## Density of GaAs (zinc blende) as a function of biaxial strain in the (111) plane

We search for the biaxial strain in the (111) plane that brings the density of GaAs (zinc blende) to 5.581 g/cm³ ± 0.020 g/cm³, using PBEsol in GPAW 26.7.0. The accessible settings are limited to -4.5, -3, -1.5 and 0 %.

A first calculation at 0 % returns 5.216 g/cm³.

The search moves to -1.5 %, because the value is too low and stretching a crystal usually lowers its density. The result there is 5.335 g/cm³.

A straight line through the two latest results crosses the target at roughly -4.6 %. With -4.5 % as the nearest available setting, the run gives 5.583 g/cm³.

That matches the target of 5.581 g/cm³ within the tolerance, and the search stops here.